The task is to find, among 11 crystals of space group P-4m2, one with an effective electron mass of 0.69 mₑ within 0.02 mₑ. The effective electron mass is calculated with LDA in CP2K, candidate by candidate.

Known minimum direct gap of the candidates, from earlier calculations:

```
candidate    minimum direct gap (eV)
SiSnS4                         1.308
CsKMgS2                        2.200
SiGeS4                         1.449
Mg3HgS4                        1.647
CdHgI4                         1.362
Si2SnCO8                       3.514
MgHgS2                         0.967
MgCdSe2                        1.280
Si14GeSn                       0.296
KYMgN2                         1.648
Al2Ga4As3P3                    1.267
```

Earlier results for crystals of space group P-4m2 show that those with a larger minimum direct gap mostly have a larger effective electron mass. This guides the choice.

We start with SiSnS4. Its effective electron mass comes out as 0.45 mₑ.

This is too low, so next is a crystal with a larger minimum direct gap: CsKMgS2, with 2.200 eV. It gives 0.69 mₑ.

That matches the target of 0.69 mₑ, so this crystal is the one sought. The search ends after two runs.